We calculate the longitudinal speed of sound of 12 crystals that contain tin one by one with PET-MAD-S 1.6 in UPET until one reaches 3.18 km/s within 0.10 km/s.

The table below lists the mean atomic mass of each candidate, which is already known.

```
candidate    structure  mean atomic mass (u)
SnPb3F8          Pm-3m                  74.4
CdSnSeS         P4/mmm                  85.5
ZnSnSeS         P4/mmm                  73.8
Si2Sn2Se7S          P1                  73.2
SrSnSe2           Imma                  91.1
Si4GeSn         C222_1                  50.6
Si4SnC5            R3m                  29.1
Si3Ge3Sn2           Cm                  67.4
In5Ag4AuSn2         Cm                 120.0
SnP          rock salt                  74.8
Ba3TiSn2O9       P-3m1                  56.1
NaCuSnN2         P-4m2                  46.7
```

The choice follows a trend from earlier results for crystals that contain tin: where the mean atomic mass is higher, the longitudinal speed of sound is mostly lower. Our first calculation, for SnP, yields a longitudinal speed of sound of 4.67 km/s. We are above the target and move to a higher mean atomic mass: SrSnSe2, at 91.1 u, yields 4.07 km/s. By linear estimate from the last two results, the target lies near a mean atomic mass of 115.3 u. The closest remaining candidate, In5Ag4AuSn2 at 120.0 u, gives 2.81 km/s. This report ends the search with no match. The results and the search rule narrow the mean atomic mass of the wanted crystal to a range from 91.1 u to 120.0 u. The candidates we have not yet tried all lie outside that range. Of the results we have, In5Ag4AuSn2's 2.81 km/s comes closest.